## Searching crystals that contain boron for a crystal with a target formation energy

This search looks through 16 crystals that contain boron for a formation energy of 0.860 eV/atom, within 0.080 eV/atom. I ran rev-vdW-DF2 calculations in Quantum ESPRESSO for one candidate after another.

Earlier calculations provide the volume per atom for all candidates. I list them here.

```
candidate,structure,volume per atom (Å³)
AlB7N8,Amm2,9.4
BSb,P-6m2,23.0
B4PN3,P-6m2,10.7
AlB3AsN3,Imm2,11.9
B3SbN4,P-6m2,11.3
BSbP2,P-3m1,17.7
GaBN2,Pmm2,11.4
Ga5BN6,P-62m,12.9
AlInB2N4,P3m1,9.2
BSb,P6_3/mmc,23.2
LiAuB2C2,P-3m1,10.4
GaB5Sb3N3,P-6m2,15.6
AlB3PN3,Imm2,11.4
Al3B5P8,Pmm2,18.5
BSbN2,P-62m,12.4
InAuB2C2,P-3m1,11.6
```

I guide the choice by a trend seen in earlier results for crystals that contain boron: those with a larger volume per atom mostly have a higher formation energy.

I started with AlB3AsN3 and obtained -0.699 eV/atom. To bring the value up, I picked BSb (P-6m2), with a larger volume per atom (23.0 Å³), and got 0.855 eV/atom. This is the crystal the search was meant to find, and no further candidates need checking.